Calculations with PBE in VASP 6.6.1 locate the biaxial strain in the (001) plane at which the strain normal to the plane of MgZn5O6 (Cm) comes to -1.73 %, accepting a deviation of 0.20 %. We compute this quantity only at -1.6, -0.8, +0.8 and +1.6 %.

Starting at -1.6 %, we obtain a value of 1.75 %.

Because a crystal that is stretched in a plane usually gets thinner across it and the present value is too high, we choose -0.8 % as the next setting. It gives 0.89 %.

From a linear estimate, the target lies at about +1.64 %. The nearest setting we can use is +1.6 %, and it yields -1.79 %.

This run satisfies the tolerance and completes the search.